To find a density of 14.0 g/cm³ within 0.4 g/cm³ among 10 crystals that contain nickel, candidates are calculated one at a time with r2SCAN in VASP.

Known values of mean atomic mass for the candidates are given below.

| candidate | mean atomic mass (u) |
|---|---|
| Ni3RuSi2Ge2 (Pm) | 59.8 |
| NiPtW2 (Pmm2) | 155.4 |
| Ni3RuSi4 (R3) | 48.7 |
| YAl2Ni (Cmcm) | 50.4 |
| NiCu2Ag (P4mm) | 73.4 |
| CsLaNi4As4 (C2/m) | 80.6 |
| CoNi4Si10 (Immm) | 38.3 |
| NaNiO2 (R-3m) | 28.4 |
| SrNiWPbO6 (F-43m) | 63.3 |
| FeCoNi2B4 (Pm) | 34.4 |

The choice uses the trend found earlier for crystals that contain nickel: a higher mean atomic mass mostly comes with a higher density.

First, YAl2Ni is calculated, giving 4.7 g/cm³.

A higher mean atomic mass should raise the result, so NiPtW2 (155.4 u) is calculated next, giving 18.0 g/cm³.

Being too high, the result calls for a lower mean atomic mass. CsLaNi4As4, with 80.6 u, gives 6.8 g/cm³.

The search ended with no match. The guiding rule and the results so far place the mean atomic mass of the wanted crystal between 80.6 u and 155.4 u. No untried candidate lies in this interval. Closest result: NiPtW2, with 18.0 g/cm³.